How the pressure is chosen to give NaI (rock salt) a wanted volume per atom

At which pressure does the volume per atom of NaI (rock salt) come to 32.9 Å³, within 0.1 Å³? This is found out here by a series of calculations with SevenNet-l3i5, carried out in SevenNet. For this question, the settings at which runs can be carried out are 0, 0.5, 1 and 1.5 GPa, and no others.

First, the calculation is run at 0 GPa, giving 34.9 Å³.

The result obtained so far is too high. This can be corrected by using the fact that pressure lowers the volume per atom. On that basis 0.5 GPa is chosen, giving 33.8 Å³.

If a straight line is drawn through the last two results, the target is reached at about 0.91 GPa. The run is made at the nearest available setting, 1 GPa, and gives 32.9 Å³.

The required accuracy has been reached, and the search is finished with three runs.